### Searching point defects in crystals that contain nickel for a wanted substitution energy

Using UPET with PET-OMAD-S, we calculate the substitution energy of 17 point defects in crystals that contain nickel one at a time until one comes within 0.07 eV of 1.37 eV. The table below summarizes what earlier calculations give for the change in volume per atom of each candidate.

| candidate | crystal structure | defect | change in volume (%) |
|---|---|---|---|
| CoNi3Si8 | I4/mmm | Sn-doped, cell of 24 atoms | 3.4 |
| NiPdSiGe | Pm | Al-doped, cell of 32 atoms | -0.3 |
| NiRuGe2 | Pmn2_1 | Pt-doped, cell of 32 atoms | 0.9 |
| Al2Ni | CdI2 type | Ge-doped, cell of 27 atoms | 0.2 |
| NiPt4Si5 | P3m1 | Au-doped, cell of 30 atoms | 0.7 |
| NiPt4Mo2Si5 | Pm | Sb-doped, cell of 24 atoms | 2.4 |
| In3Ni5AgAu7 | Amm2 | As-doped, cell of 32 atoms | -0.2 |
| Ti2Al2NiCu2Ir | P-4m2 | Zn-doped, cell of 32 atoms | 0.5 |
| Zn2Ni2SbAs | P4mm | Si-doped, cell of 24 atoms | 0.7 |
| Co2Ni2Si7Ge | Fmm2 | Cu-doped, cell of 24 atoms | 0.1 |
| LuZnInNi | F-43m | Ga-doped, cell of 32 atoms | 0.4 |
| ZrNi2 | cubic Laves | Hf-doped, cell of 24 atoms | -0.2 |
| Ni6Pt2Si3Ge | Pm | As-doped, cell of 24 atoms | 1.9 |
| NiIr2RuSi8 | Cmmm | Ga-doped, cell of 24 atoms | 1.4 |
| Ni4Si3Ge | R3 | Sb-doped, cell of 32 atoms | 2.8 |
| In3Ni2 | P-3m1 | Cd-doped, cell of 30 atoms | -0.2 |
| Ni4SiGe | Pmn2_1 | Al-doped, cell of 24 atoms | 0.5 |

Earlier work on point defects in crystals that contain nickel suggests a helpful rule for them: where the change in volume per atom is larger, the substitution energy is mostly higher as well. This guides the choice. The search opens with Sb-doped NiPt4Mo2Si5, and its substitution energy is 0.84 eV. The value falls short, so we move to Sn-doped CoNi3Si8, with a larger change in volume per atom of 3.4 %, and obtain 1.40 eV. That makes it the crystal the search was after, and it ends after two runs.